One candidate at a time, PBEsol calculations in ABINIT 10.8.3 give the band gap of 13 crystals of space group Pm, until one reaches 0.56 eV within 0.10 eV.

Already known for every candidate is the mean atomic mass, listed here:

```
candidate,mean atomic mass (u)
ZrHfGeSnO8,49.09
Si5Ge4Pb3C4,68.79
BaTiO3,46.64
AlGa4In3P8,56.13
Li4H8BrCl3O4,14.30
GaIn3As2N2,74.01
SiGeSnPb,106.66
NaNbO3,32.78
Si8GeSnC10,26.81
Ga2PN,46.11
HfSi4GeN8,33.97
Ga2In2SbAs2P,83.96
ScAl3O6,22.19
```

Among crystals of space group Pm, a higher mean atomic mass mostly goes with a smaller band gap, according to earlier results. This guides the choice of candidates. The search starts with NaNbO3, which gives 1.96 eV. To lower the result, the search moves to a higher mean atomic mass, choosing AlGa4In3P8 (56.13 u). Its result is 0.99 eV. From the last two results, a linear estimate puts the target at about 66.48 u in mean atomic mass. Among those left, Si5Ge4Pb3C4 is nearest at 68.79 u, and its result is 0.00 eV. Result of the search: no match. Over three runs, the computed values together with the search rule have placed the expected mean atomic mass between 56.13 u and 68.79 u, and no untried candidate is in that range. The closest value obtained is 0.99 eV for AlGa4In3P8.